### Selecting among crystals of space group P2/m by bulk modulus

Calculations with PET-OMat-S in UPET 0.3.1 determine the bulk modulus of 11 crystals of space group P2/m, one at a time, until one comes to 182.43 GPa, within 5.00 GPa. Below is the formation energy of each candidate, taken from earlier calculations.

```
candidate    formation energy (eV/atom)
Al5Co2NiIr2                       -0.74
HfTiNbWN4                         -1.11
Fe2CoNi                            0.01
MnFe3                              0.05
CdAuPdPt                          -0.20
Co2CuAg3                           0.35
TaMo7                             -0.05
Zr2Hf3CrN6                        -1.56
Co2AgPd                            0.28
Sc2AlIn3N6                        -0.64
Al5Ni                             -0.15
```

The choice among crystals of space group P2/m is guided by earlier results. Within crystals of space group P2/m, a higher formation energy mostly comes with a lower bulk modulus.

The first candidate is MnFe3, with a bulk modulus of 171.62 GPa.

The target lies above this value, so TaMo7, at a lower formation energy of -0.05 eV/atom, is calculated next: 242.53 GPa.

With the value too high, the next candidate is Fe2CoNi, with a higher formation energy (0.01 eV/atom). It yields 180.69 GPa.

This crystal meets the target of 182.43 GPa, so the search stops here.